The question is at which biaxial strain in the (11-20) plane the volume per atom of TaSiGe (P3_212) reaches 15.314 Å³, within 0.040 Å³. I answer it with PBE calculations in CP2K 2026.2. I can run the calculation at -1, 0, +1 and +2 % and at no other setting.

A first calculation at 0 % yields 15.533 Å³.
Status: the value is too high. From physics, stretching a crystal usually gives it more volume. I therefore ran −1 % next, which returned 15.297 Å³.
This value is acceptable, and I stopped the search.